Using MACE-MPA-0 in MACE, we searched among 11 crystals of four elements for one whose transverse speed of sound is 2.736 km/s, allowing a deviation of 0.060 km/s, and calculated the candidates one by one. Previous calculations provide the mean nearest-neighbour distance for all candidates, which are summarised in the table that follows.

| candidate | structure | mean nearest-neighbour distance (Å) |
|---|---|---|
| Ba2HfRuO6 | Fm-3m | 2.2195 |
| Nb6AlSnC2 | Fm-3m | 2.3138 |
| Zr2HfTa5Si4 | Cmm2 | 2.6647 |
| YInSi2O7 | C2 | 1.7482 |
| ZrTa2SiC2 | P-3m1 | 2.3026 |
| Zr2HfSiO8 | R-3m | 2.0671 |
| Li2MnCoP2 | P-4m2 | 2.3631 |
| Mg3HgSeS3 | P3m1 | 2.5102 |
| CuAuSnBi | P3m1 | 2.7343 |
| ZrTi5C2N2 | C2 | 2.1166 |
| Al4As2PN | Cm | 2.1746 |

Among crystals of four elements, a larger mean nearest-neighbour distance has generally gone together with a lower transverse speed of sound in earlier results, so the search was steered accordingly.

The first candidate was Al4As2PN, whose transverse speed of sound came out as 3.049 km/s. With the value above the target, we moved to ZrTa2SiC2, whose mean nearest-neighbour distance of 2.3026 Å is larger, and found 2.754 km/s. This is the crystal that was sought, so the search ended here after two runs.